The question is which of 16 crystals that contain fluorine has a band gap of 9.930 eV, within 0.300 eV. The band gap is calculated with PBE in VASP, one candidate at a time. The crystal structures used in these calculations had previously been relaxed with LDA. The following table lists the candidates with their previously known mean atomic masses.

| candidate | mean atomic mass (u) |
|---|---|
| Cs2Ga2Br3F3 (R3m) | 70 |
| MgZnF4 (Cmmm) | 28 |
| Ba2GaInO4F2 (I4/mmm) | 56 |
| RbCuF3 (cubic perovskite) | 41 |
| Cs2In2Br3F3 (R3m) | 79 |
| LiF (rock salt) | 13 |
| Ba2GaFeO4F2 (I4/mmm) | 50 |
| Cs2Al2Br3F3 (R3m) | 62 |
| RbMnF3 (cubic perovskite) | 39 |
| RbMgF3 (cubic perovskite) | 33 |
| CsInF3 (Fm-3m) | 61 |
| CaHfO2F2 (R3m) | 48 |
| NaF (rock salt) | 21 |
| Ba2ScGaO4F2 (I4/mmm) | 49 |
| Cs2InTlF6 (Fm-3m) | 70 |
| CsTlF3 (Fm-3m) | 79 |

Among crystals that contain fluorine, a higher mean atomic mass has in earlier results mostly gone with a smaller band gap, which served as a guide in choosing the next candidate. A calculation for RbMnF3, the first candidate, yields 2.805 eV. Too low a value calls for a lower mean atomic mass, so LiF, with 13 u, follows and gives 9.985 eV. Its result meets the target of 9.930 eV within the tolerance, which identifies it as the crystal sought.